## Searching crystals that contain zinc for a set mean nearest-neighbour distance

We searched 9 crystals that contain zinc for a mean nearest-neighbour distance of 2.533 Å within 0.020 Å, running PET-OMat-S in UPET on one candidate at a time.

The known mean atomic mass of all candidates is given below.

```
candidate                  mean atomic mass (u)
ZnF2 (fluorite)                              34
Ta2ZnSn (Pmmm)                              136
ZnBe4Ag (F-43m)                              35
ZnInH3 (cubic perovskite)                    37
Zn2CdCo6Si3 (Cmmm)                           57
MgZn5P4 (P-42m)                              48
ZnWF6 (R-3)                                  45
MgZnFeNi (Pmm2)                              51
Zn5Te2S3 (R3m)                               68
```

The choice was guided by earlier results for crystals that contain zinc: a higher mean atomic mass mostly went with a larger mean nearest-neighbour distance. The search began with ZnWF6, at 2.027 Å. To bring the value up, we picked Zn5Te2S3, with a higher mean atomic mass of 68 u, and obtained 2.418 Å. This was too low, so the next candidate had a higher mean atomic mass: Ta2ZnSn, at 136 u. It gave 2.842 Å. The search ended without a match. Going by the results so far and the rule that guided the search, the wanted crystal should have had a mean atomic mass between 68 u and 136 u, but none of the untried candidates fell in that range. The closest result was that of Zn5Te2S3, at 2.418 Å.